The search concerns which of 12 crystals that contain titanium has a mean nearest-neighbour distance of 2.61 Å to within 0.03 Å. Candidates are evaluated one by one using r2SCAN in the unnamed code.

The candidates are listed below together with their known mean atomic masses.

\begin{tabular}{lrr}
\hline
candidate & structure & mean atomic mass (u) \\
\hline
TiTa & CsCl type & 114.4 \\
ZrTiNbN3 & P3m1 & 45.7 \\
TiSi3C4 & Cm & 22.5 \\
Zr3TiS8 & Pmm2 & 48.2 \\
Ti2AlN3 & C2/m & 27.5 \\
HfTiB2 & P4/mmm & 62.0 \\
Ba3CaTi4O12 & Im-3m & 41.8 \\
HfTi2TaSi4 & Pmmm & 70.9 \\
TiPdRu2Si2 & P-6m2 & 68.8 \\
HfTiPC & P4/mmm & 67.3 \\
TiRuO4 & Cmmm & 35.5 \\
TiGe2 & Fddd & 64.4 \\
\hline
\end{tabular}

In previous results for crystals that contain titanium, the mean atomic mass and the mean nearest-neighbour distance tend to rise together, so a higher mean atomic mass is taken to indicate a larger mean nearest-neighbour distance when candidates are selected.

The first candidate, TiRuO4, yields a mean nearest-neighbour distance of 1.96 Å.

The result lies below the target, and the next candidate is therefore HfTi2TaSi4, whose mean atomic mass is higher at 70.9 u. A value of 2.62 Å is obtained.

With this value, the target of 2.61 Å is reached, and this crystal was taken as the answer after two runs.